Screening crystals that contain zinc for a chosen elastic constant C11

In this section I try to find which of 8 crystals that contain zinc has an elastic constant C11 of 108 GPa to within 5 GPa, calculating the elastic constant C11 of one candidate after another with PBEsol in the unnamed code. The table below gives the volume per atom for each candidate, taken from earlier calculations.

```
candidate            volume per atom (Å³)
HfZn2Ga (P4/mmm)                     15.7
HfZn2 (cubic Laves)                  15.8
ZnTe (rock salt)                     22.6
Mg2Zn2CdSe5 (I-4m2)                  24.9
CaZnO2 (R-3m)                        11.5
Zn3Cd2SeS4 (I-4m2)                   21.9
Zn2GaAgS4 (I-42m)                    20.1
Zn2CdHgS4 (P3m1)                     22.0
```

Previous results for crystals that contain zinc reveal a tendency for a larger volume per atom to accompany a lower elastic constant C11, and the candidates were chosen with this in mind. I started with Mg2Zn2CdSe5, and its elastic constant C11 comes out as 87 GPa. Since the result is too low, I chose a crystal with a smaller volume per atom next, namely Zn2CdHgS4 (22.0 Å³), and it gives 93 GPa. A straight line through the last two results puts the target at a volume per atom of about 14.8 Å³. Of the remaining candidates, HfZn2Ga comes closest with 15.7 Å³, and it gives 205 GPa. From a linear estimate based on the last two results, the target lies at a volume per atom of about 21.2 Å³. I therefore chose Zn3Cd2SeS4, the nearest remaining candidate with 21.9 Å³, which gives 109 GPa. As this falls within the allowed deviation from 108 GPa, this crystal is the one that was sought, and the search stopped here.